**Search among crystals that contain strontium for a specified shear modulus**

We sought, among 16 crystals that contain strontium, a crystal with a shear modulus of 14 GPa, within 3 GPa. The shear modulus was calculated for one candidate at a time with SevenNet-l3i5 in SevenNet. The table below gives the volume per atom of each candidate, taken from earlier calculations.

```
candidate      structure  volume per atom (Å³)
SrZrSnPbO6            Pm                14.604
SrCaH4            Pmn2_1                13.417
BaSr2Hf3O9         P-3m1                14.414
BaSrTiSnO6          Pmm2                13.626
SrZn2Ga2          P4/nmm                20.935
Sr3Fe2CoO6        P4/mmm                14.255
SrHf2PbO6         P4/mmm                14.278
Sr4NbBiO8           C2/m                16.816
Sr2TaRuO6           C2/m                13.015
BaSrNb2O6         P4/mmm                14.022
Sr2FeBiO6         P4/mmm                14.055
Sr2TaRuO6         P4/mmm                13.096
Sr2Si       antifluorite                37.896
SrZnAlSi2           P3m1                22.789
Sr4TiRuO8           Cmmm                14.046
Sr5Ca3            I4/mmm                49.846
```

Among crystals that contain strontium, a larger volume per atom has in earlier results mostly gone with a lower shear modulus. The selection of candidates was guided accordingly. For SrCaH4, taken first, the result is 24 GPa. This is too high, so a crystal with a larger volume per atom was chosen next: Sr4NbBiO8, with a volume per atom of 16.816 Å³. It gives 40 GPa. Contrary to the expected trend, Sr4NbBiO8 moves the result away from the target, so the volume per atom cannot be the sole guide. Since the result is too high, a candidate with a larger volume per atom was selected, namely SrZnAlSi2 (22.789 Å³), which gives 20 GPa. The value lies above the target. The next candidate, Sr2Si, has a larger volume per atom of 37.896 Å³ and yields 15 GPa. Its value matches the target of 14 GPa within the tolerance, so this is the crystal being looked for.